Using r2SCAN in the unnamed code, I search for the thickness of a film with (010) faces that gives CrSb2 (Pnnm) a maximum atomic spin moment of 3.513 μB, with a tolerance of 0.004 μB. Before these calculations, I relaxed the crystal structures with PBE. The available settings are 3.4, 6.9, 10.3 and 13.8 Å. I cannot run the calculation at any other value.

Starting at 6.9 Å, I get 3.546 μB. Too high so far. I need a second point to see the direction, and the run at 3.4 Å gives 3.931 μB. The direction was wrong, so the next run is at 10.3 Å, on the other side. It yields 3.516 μB. The search is complete after three runs, as the result falls within the tolerance.